### Pressure as a control on the density of HfSiC2 (P3m1)

The aim here is to find the pressure at which HfSiC2 (P3m1) attains a density of 7.56 g/cm³, to within 0.01 g/cm³. The density is computed with AM05 in ABINIT. No settings other than 0, 2, 4 and 6 GPa were considered in the runs.

Starting at 0 GPa, the result is 7.40 g/cm³. The current value is too low, and the physics offers a clear guide here: pressure raises the density. Following this, the search turns to 4 GPa, where the value is 7.56 g/cm³. The target is reached at 4 GPa, where the value is 7.56 g/cm³.